The search covers 11 zirconium-doped crystals. The goal is a change in volume per atom of -0.83 % within 0.04 %, calculated for each candidate in turn with SevenNet-0+D3(BJ) in SevenNet 0.13.0. Earlier calculations give the distance to the site's neighbours for every candidate. We collect these values in the following table.

| candidate | crystal structure | defect | mean distance to neighbours (Å) |
|---|---|---|---|
| LiNbO3 | R3c | Zr-doped, cell of 40 atoms | 2.110 |
| HfSeS | P-3m1 | Zr-doped, cell of 24 atoms | 2.578 |
| ScIn3N4 | Pm-3m | Zr-doped, cell of 32 atoms | 2.288 |
| InSe | P6_3/mmc | Zr-doped, cell of 32 atoms | 2.626 |
| HfTiPb2O6 | Pmm2 | Zr-doped, cell of 40 atoms | 2.109 |
| YScTa2O8 | P2 | Zr-doped, cell of 48 atoms | 2.152 |
| InAs | zinc blende | Zr-doped, cell of 54 atoms | 2.589 |
| HfNb3O6 | R-3 | Zr-doped, cell of 40 atoms | 2.120 |
| Hf2SiGeO8 | I-4 | Zr-doped, cell of 24 atoms | 2.217 |
| BaSrTi2O6 | Imm2 | Zr-doped, cell of 40 atoms | 2.088 |
| SrSnO3 | Pnma | Zr-doped, cell of 40 atoms | 2.103 |

Earlier results for zirconium-doped crystals show that a larger distance to the site's neighbours mostly goes with a smaller change in volume per atom. We use this to choose the next candidate.

For Zr-doped InAs, the first candidate, you obtain -0.18 %. That is too high, so the next candidate has a larger distance to the site's neighbours: Zr-doped InSe, with 2.626 Å. It gives -0.81 %. That matches the target of -0.83 %, and the search ends after two runs.